The question here is at which biaxial strain in the (001) plane the density of AlGaCu2O4 (Pnnm) reaches 6.053 g/cm³, within 0.020 g/cm³. We answer it with calculations using PBEsol in VASP 6.6.1. Keep in mind that runs exist for -4.5, -3, -1.5 and 0 % only.

We start at 0 %, which gives 5.723 g/cm³. We know that stretching a crystal usually lowers its density. With the value too low, the next run uses -3 % and gives 5.941 g/cm³. Drawing a straight line through the last two results, we expect the target at about -4.5 %. The run at -4.5 %, the nearest setting we can use, gives 6.042 g/cm³. The result lies within the tolerance, and no further runs are needed.